Goal: a lattice parameter a of 3.676 Å for GaInBi2O6 (P-6m2), within 0.002 Å, by choosing the pressure. Method: PBEsol, run in VASP 6.6.1. Only the settings 0, 1.5, 3 and 6 GPa are open to us.

First run: at 6 GPa, the result is 3.627 Å. So far the value is too low. We know that pressure usually shortens the lattice parameters. The search therefore moves to 3 GPa. The result is 3.650 Å.

The last two runs define a straight line. That line hits the target at roughly −0.4 GPa. The run at 0 GPa, the nearest setting, gives 3.675 Å. At 0 GPa the result is 3.675 Å, close enough to 3.676 Å. We stop here, after three runs.